Al2Ga2InAs5 (Cm): adjusting the strain along [010] under uniaxial stress to match a given uniaxial stress

Let us find the strain along [010] under uniaxial stress at which Al2Ga2InAs5 (Cm) reaches a uniaxial stress of 1.36 GPa, to within 0.20 GPa. We try settings one at a time, calculating each with UPET at the PET-OMAD-S level. The available settings are limited to -2, -1, +1 and +2 %.

The first run, at -2 %, gives -1.87 GPa.
So far the result is too low. Here it helps that more stretching needs more tensile stress. Following that, we move to +1 %, which gives 0.84 GPa.
Drawing a straight line through the last two points, we expect the target near +1.6 %. We run the closest setting, +2 %, and get 1.66 GPa.
The target of 1.36 GPa lies between the results for +1 % and +2 %, which are neighbours among the available settings, but neither result is within the tolerance. The closest is +2 %, with 1.66 GPa. A straight line between the two results would reach the target at about +1.6 %.